### Searching crystals of space group Fm-3m for a target Debye temperature

This search asks which of 15 crystals of space group Fm-3m has a Debye temperature of 460.00 K to within 10.00 K. Candidates are calculated one by one with MACE-MPA-0, using MACE 0.3.16. For each candidate the mean nearest-neighbour distance is already known from earlier calculations:

```
candidate,mean nearest-neighbour distance (Å)
Ca2TiTaO6,2.14
Ni7Pd,2.54
Li6NiCl8,2.51
FeNi7,2.50
SrCaHf2O6,2.23
SrCaZr2O6,2.26
BaNb2PbO6,2.24
Nb6AlSnC2,2.31
Ca2LiReO6,2.07
Cr6Cu2CN,2.05
Ba2NbRuO6,2.21
K2NbVO6,2.11
SrCaTi2O6,2.12
Sr7Ca,4.23
BaCaTa2O6,2.21
```

The choice is guided by a trend seen in earlier results for crystals of space group Fm-3m: a larger mean nearest-neighbour distance mostly means a lower Debye temperature.

For Cr6Cu2CN, the first candidate, the Debye temperature is 553.91 K. This is too high, so we go to a crystal with a larger mean nearest-neighbour distance: FeNi7, whose mean nearest-neighbour distance is 2.50 Å. It gives 494.89 K. A straight line through the last two results puts the target at a mean nearest-neighbour distance of about 2.77 Å. Of the crystals left, Ni7Pd comes nearest, at 2.54 Å, and gives 463.18 K. The search ends here, since this crystal is the one sought.